**Selecting one of the crystals that contain antimony by band gap**

The aim was to find, among 10 crystals that contain antimony, one whose band gap is 1.07 eV to within 0.03 eV. I used PBEsol in CP2K and calculated one candidate at a time. I had relaxed the crystal structures with PBE before these calculations.

Below, each candidate is listed with its known mean atomic mass.

```
candidate	structure	mean atomic mass (u)
LaSc2SbO6	R32	44.66
YPd2Sb2	P4/nmm	109.05
Ag3SbS3	R3c	77.36
Al6GaSb7	R3m	77.42
Al5Sb4As	Imm2	69.69
AlInSbP	Cm	73.63
HfWSbP	Imm2	128.77
In6SbAsP4	C2	84.12
ZrHgSbN	P3m1	106.90
Ga4Sb3As	P3m1	89.89
```

I relied on a trend seen in earlier results for crystals that contain antimony: where the mean atomic mass is higher, the band gap mostly falls.

A first run for Ga4Sb3As gives 0.00 eV. The result lies below the target, so the next candidate was LaSc2SbO6, with a lower mean atomic mass of 44.66 u. Its result is 1.07 eV. This crystal meets the target of 1.07 eV, and I ended the search here.